Among 12 crystals that contain rubidium, the aim was to find one with an electronic permittivity of 2.409 within 0.100. The electronic permittivity was calculated for one candidate at a time with PBEsol in VASP 6.6.1.

Earlier calculations had given the minimum direct gap of every candidate. These values are collected in the following table.

| candidate | structure | minimum direct gap (eV) |
|---|---|---|
| Rb2MoO4 | spinel | 4.602 |
| RbKCd2F6 | Fm-3m | 2.978 |
| Rb2NaTi2AgO6 | C2 | 2.352 |
| Rb3VO8 | I-42m | 1.305 |
| RbKS | P4/nmm | 2.159 |
| RbAu3Se2 | P-3m1 | 1.560 |
| Rb2Ca2BrCl5 | Cmmm | 4.640 |
| RbYS2 | R-3m | 2.830 |
| Rb4Br3Cl | Im-3m | 4.190 |
| RbLiTa2O6 | Fm-3m | 2.127 |
| RbCl | rock salt | 4.893 |
| CsRbI2 | P-3m1 | 3.777 |

Among crystals that contain rubidium, earlier results showed that the electronic permittivity was mostly lower where the minimum direct gap was larger, and candidates were chosen accordingly.

The search began with RbLiTa2O6, which gave 5.553. The value was above the target. A crystal with a larger minimum direct gap, Rb2Ca2BrCl5 at 4.640 eV, was calculated next and yielded 2.754. The next candidate, RbCl, was chosen for its larger minimum direct gap of 4.893 eV, because the previous value was too high. It gave 2.394. This crystal was therefore the one sought, and the search ended.